We want to find, among 11 crystals that contain bismuth, one with a minimum direct gap of 1.62 eV (within 0.07 eV). Each candidate is calculated in turn using PBE in CP2K 2026.2.

For each candidate we already have the volume per atom from earlier calculations:

```
candidate          volume per atom (Å³)
YBi2ClO4 (P4/mmm)                17.535
BaCdBiF (P4/nmm)                 28.536
AgBiO2 (C2/c)                    16.622
TaBiO4 (I4_1/a)                  13.934
InFe2BiO6 (R3)                   12.331
YPb2BiO6 (Fm-3m)                 16.017
AlBiO3 (I4/mcm)                  11.149
GaInBi2S6 (P-6m2)                25.581
Ba3BiN (P6_3/mmc)                36.195
Sr4NbBiO8 (C2/m)                 17.052
ScAl2BiO6 (P-3m1)                11.869
```

To choose the next candidate, it helps that for crystals that contain bismuth a larger volume per atom has mostly gone with a smaller minimum direct gap in earlier results.

For the first calculation I took Sr4NbBiO8. The result is 1.23 eV. That falls short, so the next candidate is TaBiO4, with a smaller volume per atom of 13.934 Å³. Its result is 3.64 eV. Drawing a straight line through the last two points, the target corresponds to a volume per atom near 16.547 Å³. The nearest remaining crystal is AgBiO2 (16.622 Å³), which gives 1.45 eV. A linear estimate based on the last two results points to a volume per atom of around 16.413 Å³. I took YPb2BiO6, whose volume per atom of 16.017 Å³ is closest, and got 1.84 eV. So the search stops here without a hit. From what we have computed and the rule we followed, the volume per atom of the wanted crystal should lie between 16.017 Å³ and 16.622 Å³. None of the remaining untried candidates lies there, and the nearest value we found was 1.45 eV, for AgBiO2.